At what shear strain between [001] and [100] is the minimum direct gap of MgSiAs2 (I-42d) equal to 1.788 eV, within 0.007 eV? We answer with HSE06 runs in the unnamed plane-wave code. Structures: relaxed with r2SCAN before the calculations reported here. We may compute the crystal at 0, +1.8, +3.6 and +5.4 % and at no other setting.

Run 1, at +3.6 %, gives 1.739 eV. The value is below the target, but one point gives no direction. A second run at +5.4 % gives 1.667 eV. By a straight line through the last two runs, the target lies at about +2.4 %. Running +1.8 %, the closest available, yields 1.792 eV. Close enough to 1.788 eV, within the tolerance. Done.

All runs described above appear in the table below, in the sequence in which they were carried out.

| strain (%) | minimum direct gap (eV) |
|---|---|
| 3.6 | 1.739 |
| 5.4 | 1.667 |
| 1.8 | 1.792 |